### Search among crystals that contain gallium for a target volume per atom

Which of 12 crystals that contain gallium has a volume per atom of 27.6 Å³, within 0.5 Å³? To answer this, PBE+D3(BJ) calculations in VASP 6.6.1 were run for one candidate at a time.

Each candidate's mean atomic mass was available in advance and is tabulated here.

| candidate | structure | mean atomic mass (u) |
|---|---|---|
| Ga2Sb2Te5Se | Pm | 110.0 |
| GaAg | WC type | 88.8 |
| GaSb3Te2Se4 | R3m | 100.6 |
| Ga4GeTe7 | P-3m1 | 103.7 |
| GaIn3P4 | Amm2 | 67.3 |
| Ga7InSe7S | P3m1 | 74.2 |
| Ga3B3AsN5 | P3m1 | 32.2 |
| ZnGa2S4 | I-4 | 47.6 |
| Ga2In2TeSeS2 | P31m | 80.0 |
| NbGaSe2S2 | P3m1 | 64.1 |
| Ga2In2TeSe3 | Cm | 91.7 |
| GaIn3Se4 | P3m1 | 91.3 |

For crystals that contain gallium, earlier results indicated that the volume per atom was mostly larger when the mean atomic mass was higher. Candidates were picked on that basis.

The search began with NbGaSe2S2, which gave 19.5 Å³. Below target, so the search moved to a higher mean atomic mass: GaSb3Te2Se4 (100.6 u) gave 26.5 Å³. A straight line through the two latest results set the target near a mean atomic mass of 106.3 u, so Ga4GeTe7, at 103.7 u, was calculated next. It gave 25.9 Å³. Against expectation, Ga4GeTe7 moved the result away from the target, showing that the mean atomic mass did not account for everything. The search continued. Since the value fell short of the target, Ga2Sb2Te5Se was chosen for its higher mean atomic mass of 110.0 u. Its result was 27.6 Å³. This crystal met the target, so the search stopped here.